Which pressure gives CrFeB8 (C2/m) a mean nearest-neighbour distance of 1.7701 Å, within 0.0006 Å? We find out by calculation with PET-OMat-S in UPET 0.3.1. Runs are available only at 0, 2, 4 and 8 GPa.

First run: at 2 GPa, the result is 1.7797 Å. At this point the value is too high. A known fact helps here: pressure usually brings the atoms closer together. It points the search toward 4 GPa. The value for 4 GPa is 1.7765 Å. By a linear estimate, the target lies at about 8.0 GPa. The nearest setting available is 8 GPa, which yields 1.7704 Å. That result is close enough to the target of 1.7701 Å. The search stops here.